The task is to find which of 12 aluminium vacancies in crystals that contain phosphorus has a defect formation energy of 4.974 eV, within 0.100 eV. The defect formation energy is calculated for one candidate at a time, with PET-OMat-S in UPET. Earlier calculations give the maximum shift of a host atom of each candidate. The table lists them.

| candidate | crystal structure | defect | max. shift of a host atom (Å) |
|---|---|---|---|
| Al6AsP5 | Pm | Al vacancy (site 2 of 6), cell of 23 atoms | 0.117 |
| Al5InP6 | C222 | Al vacancy (site 3 of 3), cell of 23 atoms | 0.057 |
| Al6Sb3AsP2 | Pmm2 | Al vacancy (site 6 of 6), cell of 47 atoms | 0.462 |
| Al6GaP7 | Cm | Al vacancy (site 5 of 6), cell of 41 atoms | 0.128 |
| Al4GaP5 | Cm | Al vacancy (site 3 of 4), cell of 29 atoms | 0.082 |
| Al3SbAsP | P3m1 | Al vacancy (next to 1 As and 3 Sb), cell of 23 atoms | 0.270 |
| AlP | wurtzite | Al vacancy, cell of 35 atoms | 0.083 |
| AlGa3As3P | Amm2 | Al vacancy, cell of 31 atoms | 0.300 |
| AlBP2 | R3m | Al vacancy, cell of 27 atoms | 0.458 |
| Al2In5P5N2 | Imm2 | Al vacancy (next to 4 P), cell of 27 atoms | 1.587 |
| Al6InAs2P5 | Imm2 | Al vacancy (site 2 of 6), cell of 27 atoms | 0.115 |
| AlGaInP3 | P3m1 | Al vacancy (site 2 of 2), cell of 35 atoms | 0.142 |

Earlier results cover aluminium vacancies in crystals that contain phosphorus. In them, a lower defect formation energy usually accompanies a larger maximum shift of a host atom. That trend guides which candidate comes next.

The search starts with the Al vacancy in Al3SbAsP. The result is 1.954 eV.

The result is too low. Next comes the Al vacancy in Al5InP6, with a smaller maximum shift of a host atom of 0.057 Å. Its value is 4.949 eV.

It matches the target of 4.974 eV. The search stops after two runs.